# Finding the biaxial strain in the (100) plane that gives Ta3VO10 (Pm) the desired minimum direct gap

The search described below seeks the biaxial strain in the (100) plane at which Ta3VO10 (Pm) has a minimum direct gap of 1.719 eV, within 0.010 eV, with every run done with PBEsol in VASP. Runs are available at -1.5, -0.75, 0, +0.75 and +1.5 % and at no other settings, which means the setting in question can only be one of these.

Starting at 0 %, the calculation gives 1.562 eV.

The result falls short of the target, and a second point is needed to tell which way to move. At -1.5 %, the value is 1.715 eV. Since the value is within the tolerance, the search ends at this run, having used two runs in total.